PET-OMAD-S calculations in UPET 0.3.1 are used to find at which share of Hf replaced by Zr the mean nearest-neighbour distance of Hf4Te3Se4S (single layer) equals 2.6799 Å, within 0.0009 Å. The accessible settings are limited to 0, 25, 50, 75 and 100 %, and no intermediate values can be run.

A first run at 75 % yields 2.6704 Å.

A second run at 50 % is needed, as the value is too low and one point does not show the direction. It gives 2.6685 Å.

A run on the other side, at 100 %, follows because the last step led away from the target. It gives 2.6795 Å.

This meets the target of 2.6799 Å within the tolerance, and no further runs are needed after three runs.